Target: a band gap of 2.28 eV, within 0.20 eV. The candidates are 12 crystals of four elements. Their band gap is calculated one by one with r2SCAN in VASP. All structures had first been relaxed with PBEsol.

Each candidate's mean atomic mass is given in the following table.

| candidate | structure | mean atomic mass (u) |
|---|---|---|
| CrAlW2N2 | P4mm | 79.11 |
| Ba2ScTaO6 | Pmm2 | 59.66 |
| ZrSiGeO6 | P2 | 31.99 |
| CdFeTeS | Pmmm | 81.98 |
| YAl2GaN4 | Pmmm | 33.58 |
| NbAl2CoNi2 | Amm2 | 53.86 |
| Zn2Fe3Co3C2 | P4mm | 49.91 |
| Na2ZnGeO4 | C222_1 | 31.00 |
| YNbSi2O8 | I-4m2 | 30.50 |
| YAl2Cu3O6 | C2/m | 35.79 |
| Ba2LaSbO6 | C2/m | 63.13 |
| Y2ScAlO6 | P-6m2 | 34.57 |

Earlier results for crystals of four elements show a trend. Those with a higher mean atomic mass mostly have a smaller band gap. This guides the choice. The rule applies only to crystals of four elements. The opening candidate is ZrSiGeO6, with a result of 5.16 eV. The result is too high. Next comes Ba2ScTaO6, with a higher mean atomic mass of 59.66 u. Its value is 1.56 eV. The last two results define a straight line. It reaches the target at a mean atomic mass of roughly 54.13 u. NbAl2CoNi2, at 53.86 u, is the nearest remaining crystal. It yields 0.00 eV. With NbAl2CoNi2, the result drifted away from the target. So the mean atomic mass is only a rough guide. The search goes on. With the result below the target, the search moved to YAl2GaN4, whose mean atomic mass is lower at 33.58 u, and obtained 2.41 eV. That is the crystal looked for. No further candidates are needed.